Which of 9 crystals of the NiAs type that contain tellurium has a formation energy of −0.4467 eV/atom, within 0.0200 eV/atom? The formation energy is calculated with r2SCAN in GPAW, one candidate at a time. The volume per atom of each candidate is known from earlier calculations:

```
candidate  volume per atom (Å³)
InTe                     30.350
PdTe                     21.704
PbTe                     35.247
NiTe                     18.158
PtTe                     21.844
YTe                      29.648
AsTe                     25.724
CoTe                     17.146
CrTe                     23.701
```

For crystals of the NiAs type that contain tellurium, earlier results show that the formation energy is mostly lower where the volume per atom is larger. This helps in choosing which candidate to try. First comes CoTe, with a formation energy of 0.0491 eV/atom. The value lies above the target, so the next candidate needs a larger volume per atom. CrTe, with 23.701 Å³, gives −0.3868 eV/atom. The last two results, on a straight line, point to a volume per atom of about 24.602 Å³. Among those left, AsTe is closest with 25.724 Å³. Its result is 0.2562 eV/atom. The rule of thumb fails for AsTe, whose result moved away from the target. The volume per atom is only part of the picture. The search goes on. Since the value is too high, PbTe is chosen next for its larger volume per atom, 35.247 Å³. It gives −0.4603 eV/atom. This is the crystal the search was aiming for.